r2SCAN calculations in VASP 6.6.1 are used to find at which thickness of a film with (11-20) faces the ionisation energy of MgS (wurtzite) equals 6.750 eV, within 0.004 eV. The accessible settings are limited to 6, 10.1, 14.1 and 18.1 Å, and no intermediate values can be run.

The search starts at 18.1 Å, which gives 6.760 eV. With the first run at the end of the available range and its result too high, all remaining candidates lie on one side. 10.1 Å is tried next and gives 6.679 eV.

The results at 10.1 Å and 18.1 Å lie on either side of the target. A run at 14.1 Å, between them, gives 6.751 eV. That result lies within the tolerance, so the search stops here after three runs.

For reference, the complete set of runs is collected here in the order they were made.

```
thickness (Å)  ionisation energy (eV)
18.1                            6.760
10.1                            6.679
14.1                            6.751
```